We search for the biaxial strain in the (100) plane that brings the Fermi velocity of TaW (Cmme) to 5.771 ×10⁵ m/s within 0.010 ×10⁵ m/s, using PBEsol in SIESTA. The crystal structures stem from an earlier r2SCAN relaxation. Runs are available at -1, -0.5, 0, +0.5 and +1 % and at no other setting.

Our first run uses 0 % and returns 5.870 ×10⁵ m/s. The value lies above the target. With only one run, the direction is unclear, so a second run at -1 % follows and gives 5.977 ×10⁵ m/s. Drawing a straight line through the last two results places the target near +0.93 %. We take +1 %, the nearest setting we can use, and obtain 5.766 ×10⁵ m/s. This is within the tolerance, so the search ends.